Choice of biaxial strain in the (0001) plane for a target minimum direct gap of MoSeS (P6_3mc)

Runs with PBE+D3(BJ) in GPAW determine at which biaxial strain in the (0001) plane the minimum direct gap of MoSeS (P6_3mc) comes to 1.50 eV, within 0.01 eV. Results can be obtained for 0, +0.8, +1.6 and +2.4 %, but not for intermediate or other settings.

We start at 0 % and obtain 1.58 eV. With the value of the first run too high at the extreme setting, the search can proceed in one direction only. It continues with +0.8 %, giving 1.50 eV. This lies within the tolerance, and the search is complete.